Selection of a crystal by electron affinity from sheets that contain phosphorus

Which of 8 sheets that contain phosphorus has an electron affinity of 4.375 eV, within 0.030 eV? The electron affinity is calculated with rev-vdW-DF2 in VASP, one candidate at a time.

From earlier calculations, the band gap is known for each candidate. The values are:

| candidate | form | band gap (eV) |
|---|---|---|
| PtSnP2Se6 | single layer | 1.0 |
| CrPS4 | 2 layers | 0.6 |
| CdPSe3 | single layer | 1.3 |
| CrAgP2Se6 | single layer | 0.9 |
| GePbPBr | 2 layers | 0.6 |
| CoAs2PCl2 | single layer | 0.2 |
| SnPS3 | 2 layers | 1.6 |
| SnPHO3 | single layer | 4.0 |

Earlier results for sheets that contain phosphorus show that those with a larger band gap mostly have a smaller electron affinity. This guides the choice of candidates.

1. For SnPHO3, the first candidate, the electron affinity is 2.269 eV.
2. Since the value is below the target, the search moves to a smaller band gap. CdPSe3, at 1.3 eV, yields 4.497 eV.
3. The last two results define a straight line that reaches the target at a band gap of about 1.4 eV. The next candidate, SnPS3 (1.6 eV), gives 4.303 eV.

The search ended without a match. From the results so far and the search rule, the wanted crystal should have a band gap between 1.3 eV and 1.6 eV. No untried candidate lies in that range. Closest result: SnPS3, with 4.303 eV.